The aim is to find the biaxial strain in the (10-10) plane at which the mean nearest-neighbour distance of MoSiC2 (P3m1) reaches 1.9085 Å, within 0.0007 Å, using LDA calculations in VASP. We can run the calculations at 0, +0.8, +1.6 and +2.4 %, and at no other settings.

Starting at 0 %, the calculation gives 1.9046 Å. So far the result is too low. It is known that stretching a crystal usually moves its atoms apart. Following this, the search moves to +1.6 % and obtains 1.9134 Å. Next, +0.8 % is chosen as the setting nearest to +0.71 %, where a straight line through the last two runs meets the target. It gives 1.9086 Å. Here the result falls within the tolerance around the target 1.9085 Å, and the search ends.

For reference, all runs carried out so far are collected here in the order they were made.

\begin{tabular}{lr}
\hline
strain (\%) & mean nearest-neighbour distance (Å) \\
\hline
0 & 1.9046 \\
1.6 & 1.9134 \\
0.8 & 1.9086 \\
\hline
\end{tabular}